For SiO2 (rutile), we want the pressure at which its bulk modulus equals 332 GPa within 4 GPa. Runs with PBEsol in Quantum ESPRESSO 7.5 settle this. The settings available for the runs were 0, 4, 8 and 16 GPa, and no others.

Starting with 0 GPa, we get 293 GPa. With the first run at an extreme setting and its value too low, every remaining setting lies on one side of it. Of these, we take 4 GPa next, and it gives 312 GPa. Going by a straight line through the last two runs, the target lies at about 8.2 GPa. So the next run is at 8 GPa, the nearest possible setting, which gives 332 GPa. The result at 8 GPa, 332 GPa, is close enough to 332 GPa, and the search ends after three runs.